# YMgAg (P-62m) and the share of Ag replaced by Au needed for a target formation energy

At which share of Ag replaced by Au does the formation energy of YMgAg (P-62m) reach -0.2397 eV/atom, within 0.0200 eV/atom? Calculations with r2SCAN in VASP 6.6.1 answer this. Only the settings 0, 33.3, 66.7 and 100 % are available for calculation.

Starting at 100 %, we get -0.4801 eV/atom. The search starts at an extreme setting, and the value there is too low. That leaves only one direction to go. Setting 33.3 % comes next and yields -0.2452 eV/atom. That meets the target of -0.2397 eV/atom within the tolerance, so no further runs are needed.